This report covers a search among 13 crystals of space group Pmm2 for a maximum zone-centre phonon frequency without LO shift of 251.8 cm⁻¹ within 30.0 cm⁻¹. Each candidate is calculated separately with PET-MAD-S 1.6 in UPET. The table below gives the mean atomic mass of every candidate, known in advance.

| candidate | mean atomic mass (u) |
|---|---|
| ScGaTe2H2 | 61.98 |
| Cd3Cu5 | 81.87 |
| Pb11Bi | 207.35 |
| BeCdSeS | 58.11 |
| SiPb2C | 113.62 |
| TaNb3Sb4 | 118.34 |
| TlCdAg2 | 133.13 |
| Zr2HfTiN4 | 58.10 |
| ZrWS2 | 84.80 |
| SiC | 20.05 |
| GaIn3Sb4 | 112.65 |
| AlInAsP | 61.92 |
| VPtIrRe | 156.11 |

For crystals of space group Pmm2, earlier results link a higher mean atomic mass to a mostly lower maximum zone-centre phonon frequency without LO shift. The next candidate is chosen on that basis.

SiPb2C is calculated first and gives 878.8 cm⁻¹.

The result is too high. Pb11Bi, with a higher mean atomic mass (207.35 u), follows and gives 65.1 cm⁻¹.

The value falls short of the target. Next is VPtIrRe, which has a lower mean atomic mass (156.11 u). Result: 239.4 cm⁻¹.

That matches the target of 251.8 cm⁻¹, so this crystal is the one sought. The search is complete after three runs.